An effective hole mass to order: choosing from crystals of space group C2/m that contain selenium

My aim was a crystal with an effective hole mass of 0.89 mₑ, within 0.03 mₑ, chosen from 10 crystals of space group C2/m that contain selenium. I calculated each candidate's effective hole mass in turn with PBE+D3(BJ) in GPAW. Earlier calculations already give the band gap of each candidate, and I have collected them in the table below.

```json
[
  {"candidate": "Zr3Se2S4", "band gap (eV)": 0.453},
  {"candidate": "MoSeS", "band gap (eV)": 0.741},
  {"candidate": "W2TeSe3", "band gap (eV)": 0.730},
  {"candidate": "WMoSe4", "band gap (eV)": 0.788},
  {"candidate": "Mo2SeS3", "band gap (eV)": 0.679},
  {"candidate": "Ga3Te2Se", "band gap (eV)": 0.784},
  {"candidate": "WMoTeSe3", "band gap (eV)": 0.600},
  {"candidate": "BiSe2", "band gap (eV)": 0.582},
  {"candidate": "ZrSn3Se2S6", "band gap (eV)": 0.335},
  {"candidate": "NbSeSBr2", "band gap (eV)": 0.861}
]
```

Earlier results offer a useful hint for crystals of space group C2/m that contain selenium. Those with a larger band gap mostly also have a larger effective hole mass, so I chose with that in mind.

First up is Zr3Se2S4, with an effective hole mass of 0.56 mₑ.

Since the value is too low, I chose BiSe2, with a band gap of 0.582 eV, which is larger. The result is 0.22 mₑ.

With BiSe2, the value went the wrong way despite the rule of thumb. Clearly the band gap is not the whole story, and the search continues. Falling short of the target, I turned to a crystal with a larger band gap, WMoSe4 at 0.788 eV. It gives 0.90 mₑ.

So this is the crystal the search was meant to find.